Goal: a band gap of 1.238 eV ± 0.040 eV among 13 crystals that contain sulfur. Candidates are calculated one by one (G0W0@PBEsol, VASP 6.6.1). The geometries come from an earlier relaxation with r2SCAN+D3(BJ). Known mean atomic mass of each candidate:

| candidate | structure | mean atomic mass (u) |
|---|---|---|
| Ga2SeS | P-6m2 | 62.6 |
| BiSbS3 | C2/m | 85.4 |
| ZrHf4S10 | C2/m | 75.1 |
| W2Mo2TeSe3S4 | Pm | 87.7 |
| W4TeSe3S4 | Pm | 102.3 |
| Zr3TiSe4S4 | Cm | 63.8 |
| W2SeS3 | Cm | 90.5 |
| Ga2SeS | R3m | 62.6 |
| ZrHfS4 | P-3m1 | 66.3 |
| H3C4S | P2_1/c | 10.4 |
| ZrSeS | P6_3mc | 67.4 |
| ZrS2 | CdI2 type | 51.8 |
| BiSb2AsS6 | Cm | 72.0 |

Among crystals that contain sulfur, a higher mean atomic mass has mostly gone with a smaller band gap in earlier results, and the choice follows this. The first candidate is ZrHfS4, with a band gap of 1.660 eV. Above the target, so a higher mean atomic mass is needed: BiSb2AsS6, at 72.0 u, gives 1.256 eV. So this crystal is the one sought.